Among 16 crystals of space group P2_1/c, we look for one whose band gap comes to 1.786 eV, allowing 0.200 eV either way. We calculate the band gap with mBJ in VASP 6.6.1, one crystal at a time. These calculations did not relax the structures themselves. The structures had already been relaxed with PBEsol. For each candidate, the mean atomic mass is already available. The table below lists it.

```
candidate	mean atomic mass (u)
CsHSeO4	39.55
ZrS2	51.78
HfSiO4	45.10
K5SnAs3	59.89
ZrHfO4	55.62
PbPTe3	124.19
Au2BiS3	116.52
Sn2As2O7	45.39
PbS2O5	43.91
LiSb3O8	41.68
LuPO4	44.99
ZrO2	41.07
ZrSiO4	30.55
ZrTiPb2O6	64.95
TiSiO4	23.32
Sn2P2O7	37.40
```

Earlier calculations on crystals of space group P2_1/c show a trend that guides our choice: crystals of this kind with a higher mean atomic mass mostly have a smaller band gap.

Our first choice is Sn2As2O7, and the calculation gives 3.052 eV. Since the value exceeds the target, the next candidate should have a higher mean atomic mass. The calculation for K5SnAs3, whose mean atomic mass is 59.89 u, gives 1.809 eV. Because this result is within the tolerance, this crystal is the one we were looking for.